Search over thickness of a film with (100) faces for the target density of states near the Fermi level of Ni4WMo (C2/m)

For Ni4WMo (C2/m), we vary the thickness of a film with (100) faces and calculate the density of states near the Fermi level with PBEsol in GPAW 26.7.0 until it meets 0.954 states/eV per atom, within 0.020 states/eV per atom. We can run calculations only at 3.8, 7.6, 11.4 and 15.2 Å.

A first run at 15.2 Å returns 0.912 states/eV per atom. An extreme setting gives the first value, and that value is too low. The search therefore continues on the one remaining side with 7.6 Å, which returns 1.117 states/eV per atom. The next run goes to 11.4 Å, inside the interval from 7.6 Å to 15.2 Å that contains the target. It returns 0.960 states/eV per atom. The result matches the target of 0.954 states/eV per atom within the tolerance, and the search stops after three runs.